At what biaxial strain in the (0001) plane does C (P6_3/mmc) reach a volume per atom of 5.657 Å³, within 0.010 Å³? I addressed this with a series of r2SCAN calculations in GPAW. Calculations can be carried out only at the following settings: -0.8, 0, +0.8 and +1.6 %.

I started the search at +0.8 %, which gave 5.746 Å³. It is known that stretching a crystal usually gives it more volume. As my value so far was too high, I moved to 0 %, where the calculation gave 5.656 Å³. This is close enough to 5.657 Å³ to fall within the tolerance, so no further runs were needed. From the runs performed, I estimate that exactly 5.657 Å³ corresponds to about +0.009 %.